The question here is which pressure gives Lu (hcp) a product of resistivity and mean free path of 9.41 ×10⁻¹⁶ Ω m², within 0.06 ×10⁻¹⁶ Ω m². We calculate the product of resistivity and mean free path with PBEsol, using GPAW 26.7.0. Only the settings 0, 2, 4 and 8 GPa are open to us for calculations.

At 4 GPa, our first run yields 8.79 ×10⁻¹⁶ Ω m². This is too low, and one run does not show which way to move, so we make a second run at 8 GPa. It gives 8.22 ×10⁻¹⁶ Ω m². From a linear estimate based on the last two runs, we expect the target near -0.4 GPa. We run at 0 GPa, the closest available setting, and obtain 9.39 ×10⁻¹⁶ Ω m². This lies within the tolerance of the target, so the search ends after three runs.

Here are all the runs described above, listed from first to last:

```
pressure (GPa)	resistivity × mean free path (×10⁻¹⁶ Ω m²)
4	8.79
8	8.22
0	9.39
```